### Ionisation energy among films with (0001) faces that contain oxygen

Which of 11 films with (0001) faces that contain oxygen has an ionisation energy of 6.77 eV, within 0.10 eV? The ionisation energy is calculated with PBEsol in Quantum ESPRESSO, one candidate at a time.

The candidates and their mean nearest-neighbour distances, as obtained in earlier calculations, are as follows.

| candidate | crystal structure | film | mean nearest-neighbour distance (Å) |
|---|---|---|---|
| Y2O3(0001) | R-3c | 10.0 Å | 2.16 |
| Al2O3(0001) | P3_121 | 5.5 Å | 1.70 |
| Rh2O3(0001) | R-3c | 9.2 Å | 1.97 |
| GeO2(0001) | P3_121 | 9.5 Å | 1.74 |
| MgSnO3(0001) | R-3 | 18.8 Å | 2.02 |
| GaInO3(0001) | R-3 | 4.7 Å | 1.99 |
| Sc2O3(0001) | R-3c | 4.7 Å | 1.94 |
| TiNiO3(0001) | R-3 | 9.0 Å | 1.84 |
| Ga2O3(0001) | R-3c | 11.2 Å | 1.89 |
| In2O3(0001) | R-3c | 7.2 Å | 2.07 |
| LiNbO3(0001) | R-3 | 14.2 Å | 1.92 |

Within films with (0001) faces that contain oxygen, earlier results link a larger mean nearest-neighbour distance to a lower ionisation energy in most cases. Candidates are chosen with this in mind.

We start with GeO2(0001): 8.25 eV.

To bring the value down, Ga2O3(0001) is chosen for its larger mean nearest-neighbour distance of 1.89 Å. It yields 6.92 eV.

A linear estimate from the last two results points to a mean nearest-neighbour distance near 1.91 Å. The closest remaining candidate is LiNbO3(0001), at 1.92 Å, with 6.75 eV.

The search therefore ends: this is the crystal sought.